We look for a transverse speed of sound of 3.69 km/s, within 0.06 km/s, among 10 crystals that contain iron, calculating one candidate at a time with PET-OMat-S in UPET 0.3.1. The table below lists the volume per atom of every candidate, taken from earlier calculations.

| candidate | volume per atom (Å³) |
|---|---|
| FeCoO3 (R-3) | 9.586 |
| ZrFe6Ge4 (R-3m) | 13.553 |
| Fe6CoNi (P4/mmm) | 11.532 |
| Fe2Ni4PdPt (Amm2) | 12.380 |
| FeCoNi2B4 (Pmm2) | 7.933 |
| FeNi2Pd (P4/mmm) | 12.294 |
| MnFe3Co4B4 (Amm2) | 8.817 |
| FeCo3B4 (Pm) | 7.835 |
| FeNi4Pd2Pt (P4mm) | 12.760 |
| MnFeCo (P3m1) | 10.305 |

For crystals that contain iron, earlier results suggest that the transverse speed of sound is mostly lower when the volume per atom is larger. We let this guide the search.

Candidate one is Fe6CoNi, and its transverse speed of sound is 3.07 km/s. That is too low, so the next crystal should have a smaller volume per atom: FeCoO3, with 9.586 Å³. It gives 4.20 km/s. A linear estimate from the last two results points to a volume per atom near 10.464 Å³. The closest remaining candidate is MnFeCo, at 10.305 Å³, which gives 3.67 km/s. This crystal meets the target within the tolerance, and the search ends after three runs.